Calculations with GFN1-xTB in tblite are used to find the biaxial strain in the (001) plane at which the in-plane stress of Si3Ge2C3 (Cmm2) equals -1.5 GPa within 0.3 GPa. Only the settings -1.5, -0.75, +0.75 and +1.5 % are available for calculation, and no values in between can be run.

Starting at -1.5 %, the result is -3.4 GPa. It is known that more stretching needs more tensile stress. Because the current value is too low, the next run used -0.75 % and obtained -1.7 GPa. Since the result is within the tolerance, the search ends.